**Setting the density of SiGe (P-6m2) by varying the biaxial strain in the (0001) plane**

At what biaxial strain in the (0001) plane does the density of SiGe (P-6m2) reach 3.786 g/cm³, to within 0.009 g/cm³? We answer this with MACE-MPA-0 calculations in MACE 0.3.16. Calculations are available only at -1.6, -0.8, 0, +0.8 and +1.6 %, so the answer has to be one of these settings.

We begin at 0 % and obtain 3.829 g/cm³. Because stretching a crystal usually lowers its density and the current value is too high, the search moves to +1.6 %. The result there is 3.737 g/cm³. The linear estimate from the last two runs is about +0.75 %. The nearest setting we can use is +0.8 %, giving 3.783 g/cm³. The result is therefore acceptable and no further runs are needed.